**A target maximum zone-centre phonon frequency without LO shift among crystals that contain zinc**

Which of 10 crystals that contain zinc has a maximum zone-centre phonon frequency without LO shift of 242 cm⁻¹, within 1 cm⁻¹? Candidates are calculated one at a time with bond-order in LAMMPS. Known mean nearest-neighbour distances of the candidates, taken from earlier calculations:

```
candidate    structure  mean nearest-neighbour distance (Å)
ZnCd4Te5          Imm2                                 2.73
ZnCdTe2            R3m                                 2.66
ZnCd3Te4         P-43m                                 2.71
ZnCdTe2           P3m1                                 2.67
ZnCd2Te3          Imm2                                 2.69
ZnTe          wurtzite                                 2.61
ZnCd2Te3        Cmc2_1                                 2.69
ZnTe       zinc blende                                 2.61
Zn4CdTe5           R3m                                 2.62
ZnCdTe2          P-4m2                                 2.67
```

Among crystals that contain zinc, a larger mean nearest-neighbour distance has mostly gone with a lower maximum zone-centre phonon frequency without LO shift in earlier results, so the choice is made with that in mind.

1. Zn4CdTe5 is calculated first and gives 236 cm⁻¹.
2. With the value too low, ZnTe (wurtzite) comes next for its smaller mean nearest-neighbour distance of 2.61 Å, and it gives 242 cm⁻¹.

That matches the target within tolerance, and the search ends with this crystal.